For NaSrP (P-62m), the share of Sr replaced by Ba is sought at which the mean nearest-neighbour distance equals 3.067 Å within a tolerance of 0.006 Å. The calculations are done with r2SCAN+SOC in the unnamed plane-wave code. The settings for which runs can be made are limited to 0, 33.3, 66.7 and 100 %. Values between or beyond these cannot be calculated.

At 100 %, the first calculation yields 3.126 Å. The first run, at the extreme setting, gave a value that was too high, which leaves only one direction open. The run at 33.3 % comes next and yields 3.021 Å. Drawing a straight line through the last two points puts the target near 63 %. The next run is therefore made at 66.7 %, the nearest available setting, and gives 3.069 Å. The result agrees with the target of 3.067 Å within the tolerance, so the search is complete after three runs.